To find the strain along [0001] under uniaxial stress that gives PdSe (NiAs type) a Fermi velocity of 4.56 ×10⁵ m/s within 0.01 ×10⁵ m/s, I ran a series of r2SCAN calculations with GPAW. Only a fixed set of settings could be run, namely -1, 0, +1 and +2 %.

The first run, at 0 %, gave 4.48 ×10⁵ m/s. As the result was below the target and its direction of change was not yet known, I tried +1 % next and obtained 4.40 ×10⁵ m/s. The last two runs, joined by a straight line, point to about -1.0 %. I therefore calculated at -1 % and obtained 4.56 ×10⁵ m/s. Since this value lies within the tolerance, no further runs were needed, and the search took three runs in total.